Setting the minimum direct gap of Al2SeS (single layer) by biaxial strain in its plane

Which biaxial strain in its plane gives Al2SeS (single layer) a minimum direct gap of 3.056 eV? A deviation of up to 0.007 eV is accepted. The minimum direct gap is calculated with r2SCAN in VASP 6.6.1. The choice of setting is limited to -2, -1, 0, +1 and +2 %.

Start at 0 %. This gives 3.025 eV.

The value is too low. One run cannot tell the direction. We try +2 % next and get 2.953 eV.

A straight line through the last two runs reaches the target near -0.9 %. The nearest available setting is -1 %, which gives 3.057 eV.

The target is 3.056 eV, and this result lies within the tolerance. We stop here.